# Finding the thickness of a film with (11-20) faces that gives MgCdS2 (R-3m) the ionisation energy I want

The aim is to locate the thickness of a film with (11-20) faces for which the ionisation energy of MgCdS2 (R-3m) comes to 5.803 eV within 0.005 eV, using HSE06@PBE in GPAW 26.7.0. Before these calculations, all structures had been relaxed with r2SCAN. Keep in mind that the available settings are limited to 3.8, 7.6, 11.4 and 15.2 Å.

At 15.2 Å, the first result is 5.791 eV. The first run used the setting at the very end of the range, and its result was too low, so the search continued with the settings on the only side left, beginning with 11.4 Å. It gave 5.804 eV. That falls within the tolerance, so no further runs are needed.